**Setting the share of Cd replaced by Pb for a target lattice parameter c in TiCd (P4/nmm)**

The task is to find the share of Cd replaced by Pb at which TiCd (P4/nmm) has a lattice parameter c of 8.909 Å, within 0.010 Å. Calculations with PET-MAD-S 1.6, run in UPET, provide the answer. The available runs cover 0, 5.56, 12.5 and 25 % and nothing in between.

The first run, at 25 %, gives 9.111 Å. The search began at one boundary of the settings, where the value proved too high. Moving to the only side left, it tries 5.56 % and finds 8.959 Å. The direction was right, but the step was too short. A run at 0 %, further along, yields 8.914 Å. This lies close enough to the target to end the search.